For ScGeSbTe2Se2 (I-4m2) we seek the strain along [001] under uniaxial stress that brings its volume per atom to 28.144 Å³, allowing a tolerance of 0.050 Å³. The calculations are run with SevenNet-0 in SevenNet. It should be borne in mind that the computations are limited to -2.4, -1.2, 0, +1.2 and +2.4 %.

The first run, at 0 %, gives 28.711 Å³.

It is known that stretching a crystal usually gives it more volume. With the present result too high, that points us towards -2.4 %, and the calculation there gives 28.165 Å³. We are within the tolerance, so the search is complete.